The question here is which share of K replaced by Rb gives KCl (rock salt) a band gap of 7.332 eV, within 0.010 eV. It is answered by a series of PBE0@PBE calculations in GPAW. All structures had first been relaxed using PBEsol, and these calculations start from the relaxed geometries. Calculations are available only at the settings 0, 25, 50, 75 and 100 %.

The search begins at 50 %, where the result is 7.150 eV.

The value is below the target, and one result alone does not indicate the direction to go. A second run at 100 % gives 7.110 eV.

Since the previous step led away from the target, the next setting, 25 %, lies on the opposite side. The result is 7.213 eV.

The last step went in the right direction but not far enough, so the next run is made further on, at 0 %. It gives 7.334 eV.

The result falls within the tolerance, which ends the search after four runs.